This study seeks the biaxial strain in the (0001) plane that brings the density of ZrHf4C5 (R-3m) to 11.069 g/cm³, within 0.030 g/cm³, by means of PET-OMat-S calculations with UPET. Runs could be performed exclusively at -2, -1, 0, +1 and +2 %, and no intermediate settings were considered.

The search starts at 0 % and returns 11.375 g/cm³. The current value is too high. As stretching a crystal usually lowers its density, the appropriate next setting is +1 %, for which the calculation returned 11.219 g/cm³. The straight line through the preceding two runs meets the target at roughly +2.0 %. At the nearest available setting, +2 %, the result is 11.064 g/cm³. This falls within the tolerance, and the search is accordingly concluded.